Task: among 11 crystals that contain lead, find one with an elastic constant C12 of 39.96 GPa (tolerance 3.00 GPa). Method: MACE-MPA-0, in MACE 0.3.16, one candidate per run.

For each candidate, the mean nearest-neighbour distance is already available from earlier calculations:

| candidate | mean nearest-neighbour distance (Å) |
|---|---|
| Zn4PbSeS4 (R3m) | 2.422 |
| LaTiPb (P6_3/mmc) | 3.106 |
| Sn2Pb3Se4S (R3m) | 3.035 |
| BaNb2PbO6 (Fm-3m) | 2.241 |
| Ge3Sn2Pb3 (P3m1) | 2.731 |
| Rb6PbO5 (I4mm) | 2.536 |
| GeSn3Pb4 (P-43m) | 2.842 |
| ZrTiPb2O6 (P4/mmm) | 2.177 |
| Zn3PbS4 (R3m) | 2.415 |
| LiRePb2O6 (Fm-3m) | 2.112 |
| SiSn3Pb2 (P3m1) | 2.753 |

In earlier results for crystals that contain lead, the elastic constant C12 is mostly lower where the mean nearest-neighbour distance is larger. This is used to select among the candidates.

Starting with GeSn3Pb4, the elastic constant C12 comes out as 24.14 GPa. Below the target, so the choice moves to a smaller mean nearest-neighbour distance. SiSn3Pb2 (2.753 Å) gives 29.12 GPa. Estimate (straight line, last two results): mean nearest-neighbour distance of 2.559 Å. Remaining candidate closest to it: Rb6PbO5, 2.536 Å. Result: 26.79 GPa. With Rb6PbO5, the result moved away from the target. The rule of thumb fails here, so mean nearest-neighbour distance is not the only factor. The search continues. Since the last result is too low, the next candidate has a smaller mean nearest-neighbour distance: Zn3PbS4, at 2.415 Å, giving 52.65 GPa. Linear estimate from the last two results: mean nearest-neighbour distance about 2.474 Å. Closest remaining candidate: Zn4PbSeS4, at 2.422 Å. Result: 38.85 GPa. The target is 39.96 GPa, and this crystal meets it. Total: five runs.